To find a band gap of 2.5 eV, within 0.1 eV, among 10 crystals of space group Cmmm, I ran PBE calculations in CP2K 2026.2 for one candidate after another. The crystal structures had been relaxed with PBE+D3(BJ) before these calculations.

The mean atomic mass of each candidate is already known and is listed below.

<table>
<tr><th>candidate</th><th>mean atomic mass (u)</th></tr>
<tr><td>TaSbF8</td><td>45.47</td></tr>
<tr><td>NbSbCl8</td><td>49.83</td></tr>
<tr><td>TaAsF8</td><td>40.79</td></tr>
<tr><td>OsI2F2</td><td>96.41</td></tr>
<tr><td>OsI2Br2</td><td>120.77</td></tr>
<tr><td>VSbCl8</td><td>45.63</td></tr>
<tr><td>TaSbCl8</td><td>58.63</td></tr>
<tr><td>OsI2Cl2</td><td>102.99</td></tr>
<tr><td>TaPF8</td><td>36.39</td></tr>
<tr><td>TaBiF8</td><td>54.19</td></tr>
</table>

Earlier results for crystals of space group Cmmm show that those with a higher mean atomic mass mostly have a smaller band gap, and this is used to guide the choice of candidates.

Starting with OsI2Cl2, the result is 0.0 eV. That is too low, so the next candidate should have a lower mean atomic mass: VSbCl8, at 45.63 u. It gave 0.0 eV. Too low, so TaPF8 was next, as its mean atomic mass of 36.39 u is lower. The result was 2.5 eV. That matches the target of 2.5 eV, so this crystal is the one looked for.